Finding the share of S replaced by Se that gives NaInS2 (R-3m) a chosen volume per atom

This search looks for the share of S replaced by Se that gives NaInS2 (R-3m) a volume per atom of 20.764 Å³, to within 0.200 Å³. Each run is a PET-OMAD-S calculation in UPET 0.3.1. The possible settings are 0, 25, 75 and 100 %. Values between them were not calculated.

The first run is made at 75 %. The result is 23.045 Å³. The value is too high. With only one run, the direction is unclear. A run at 0 % gives 20.771 Å³. This is close enough to the target. The search took two runs in all.